Which of these 11 sheets that contain phosphorus has an electron affinity of 2.669 eV, within 0.090 eV? Each candidate is calculated in turn, with PBEsol in VASP 6.6.1.

From earlier calculations, the mean nearest-neighbour distance is known for every candidate. It is listed below.

```
candidate,mean nearest-neighbour distance (Å)
BePS3,2.10
Al3P2N,1.96
CrPS4,2.10
Cr2AsPS8,2.16
BP,1.85
B6PN5,1.48
GeSnPCl,2.49
P2Se3,2.28
Al2PBr,2.47
B3PN2,1.54
Si3AsP2,2.29
```

Earlier results for sheets that contain phosphorus show a trend. Those with a larger mean nearest-neighbour distance mostly have a larger electron affinity. This guides the choice.

The first candidate is Al2PBr. Its electron affinity comes out at 4.348 eV.

Too high. Next comes a crystal with a smaller mean nearest-neighbour distance, Al3P2N (1.96 Å). Result: 2.938 eV.

By a linear estimate the target lies at a mean nearest-neighbour distance near 1.86 Å. Among those left, BP is closest (1.85 Å). Its result: 4.295 eV.

With BP the result got worse, not better. So the mean nearest-neighbour distance is not the whole story. The search continues. Since the result is too high, the next candidate has a smaller mean nearest-neighbour distance. This is B6PN5, with 1.48 Å. Its result: 2.131 eV.

Draw a straight line through the last two results. The target falls at a mean nearest-neighbour distance of roughly 1.57 Å. Next: B3PN2, with 1.54 Å. It gives 2.718 eV.

This crystal matches the target 2.669 eV. The search stops after five runs.